We sought the pressure at which the mean nearest-neighbour distance of Lu2Ge2O5 (P-3m1) reaches 2.2149 Å, within 0.0030 Å, using SevenNet-0 calculations in SevenNet. Within this study, runs can be made at 0, 3, 6, 9 and 12 GPa and at no other setting.

Our initial setting of 0 GPa gives 2.2670 Å. At this stage the result was too high. It is known that pressure usually brings the atoms closer together, so 3 GPa was chosen next, giving 2.2523 Å. At 12 GPa, the setting closest to the linear estimate of 10.6 GPa, the result is 2.2166 Å. No further settings were tried, as this value falls within the tolerance. The search thus required three runs.